Which of 14 crystals that contain selenium has a band gap of 1.81 eV, within 0.10 eV? The band gap is calculated for one candidate at a time, with r2SCAN+D3(BJ) in GPAW. Structure relaxation was done separately, with PBE. We already have the mean atomic mass for all candidates:

```
candidate           mean atomic mass (u)
AlGaIn2Se6 (P-6m2)                 80.02
Cd4SeS3 (Cm)                       78.10
Cd4TeSe3 (P3m1)                   101.77
Mg3CdSe4 (P-43m)                   62.65
Zn2Cd2SeS3 (Pm)                    66.34
TlCuSe2 (I-42d)                   106.47
Mg2TeSe (P-6m2)                    63.80
MgZn2CdSe4 (P-42m)                 72.92
AlInCu2Se4 (P-3m1)                 73.10
ZnCd3Se4 (P-43m)                   89.81
MgSe (zinc blende)                 51.64
K4SeS4 (P-43m)                     40.40
Cd4Te3Se (Cm)                     113.93
Cu2SeS (P3m1)                      59.53
```

We can use a trend here. Earlier results for crystals that contain selenium show that the band gap is mostly smaller where the mean atomic mass is higher. This points to the next candidate.

First up: MgSe, with a band gap of 3.24 eV. The value is above the target. Next is AlGaIn2Se6, with a higher mean atomic mass of 80.02 u. It gives 0.00 eV. A straight line through the last two results puts the target at a mean atomic mass of about 64.17 u. Of those left, Mg2TeSe comes nearest, at 63.80 u. It gives 1.75 eV. That is close enough to 1.81 eV. The search ends after three runs.